# Choice of pressure to reach a specified mean nearest-neighbour distance for Ta3VO10 (Pm)

Using SIESTA with WC, a series of runs is made to locate the pressure at which the mean nearest-neighbour distance of Ta3VO10 (Pm) matches 1.8658 Å to within 0.0009 Å. Calculations can be run only at the following settings: 0, 3, 6 and 9 GPa.

Starting at 6 GPa yields 1.8592 Å. The value so far is too low. Since pressure usually brings the atoms closer together, the next setting lies on the side this indicates, and 3 GPa gives 1.8653 Å. The result is within tolerance, which concludes the search.